Search for the biaxial strain in the (0001) plane that gives Al3Ga5Se8 (P3m1) the wanted maximum zone-centre phonon frequency without LO shift

Calculations with PBE+D3(BJ) (unnamed code) were used to establish which biaxial strain in the (0001) plane brings the maximum zone-centre phonon frequency without LO shift of Al3Ga5Se8 (P3m1) to 424 cm⁻¹, with a tolerance of 1 cm⁻¹. Only the settings -2, -1, 0, +1 and +2 % were accessible in the calculations.

Starting at 0 %, the calculation yields 413 cm⁻¹.

This is below the target, and since a single run does not show which direction to take, a second run follows at +2 %, giving 402 cm⁻¹.

The linear estimate based on the last two runs is about -2.0 %. Running at the nearest available setting, -2 %, yields 424 cm⁻¹.

With this value inside the tolerance, the search is complete.